**Lattice parameter c of Nb2W2Se7S (P3m1) as a function of pressure**

The target is a lattice parameter c of 23.7884 Å for Nb2W2Se7S (P3m1), with a tolerance of 0.0700 Å. The setting varied is pressure, and each point is calculated with PBE+D3(BJ) in VASP 6.6.1. Only 0, 2, 4 and 8 GPa can be used as settings for the runs.

The search begins at 0 GPa, with a result of 25.1884 Å.
The search moves to 4 GPa, because the value is too high and pressure usually shortens the lattice parameters. The result there is 24.3137 Å.
By a linear estimate, the target lies at about 6.4 GPa. The next run uses 8 GPa, the nearest available, and gives 23.8203 Å.
The tolerance is met, and the search concludes.

All runs described above are listed below in the order they were made.

| pressure (GPa) | c (Å) |
|---|---|
| 0 | 25.1884 |
| 4 | 24.3137 |
| 8 | 23.8203 |